**The pressure at which LiInPI (R3m) attains a prescribed band gap**

The aim is to find the pressure at which the band gap of LiInPI (R3m) reaches 0.58 eV within 0.01 eV. Each run uses PBE+D3(BJ) in Quantum ESPRESSO. The structures were not relaxed with the method used here but with PBEsol. Only the settings 0, 0.5, 1 and 2 GPa are available for calculation.

A first calculation at 1 GPa gives 0.62 eV. This is above the target. Since one run gives no direction, a second is made at 0.5 GPa. The result is 0.66 eV. The last step went the wrong way. The next run is at 2 GPa, on the other side, and gives 0.55 eV. Between 1 GPa and 2 GPa there is no further setting to try. The results for these two settings enclose the target of 0.58 eV. Neither is close enough to it. The best available choice is 2 GPa, which gives 0.55 eV. A linear estimate puts the target at about 1.57 GPa.